The question for CdSe (wurtzite) is which thickness of a film with (10-10) faces puts its minimum direct gap at 1.121 eV, allowing 0.040 eV either way. We find out with WC calculations in GPAW. The geometries were not relaxed in this step, but earlier with PBE. The settings available for the runs were 3.8, 7.6, 11.4 and 15.2 Å, and no others.

The search begins at 3.8 Å, with a result of 1.868 eV.

Our first run used the outermost setting there is, and the value it gave is too high. That leaves just one side to explore, so we move on to 7.6 Å, which yields 1.348 eV.

We are closer, but not there yet, so we continue in the same direction to 15.2 Å, which gives 0.974 eV.

Between 7.6 Å and 15.2 Å the result crosses the target. At 11.4 Å, in that range, we get 1.121 eV.

Since the result now agrees with the target within the tolerance, no further runs are needed.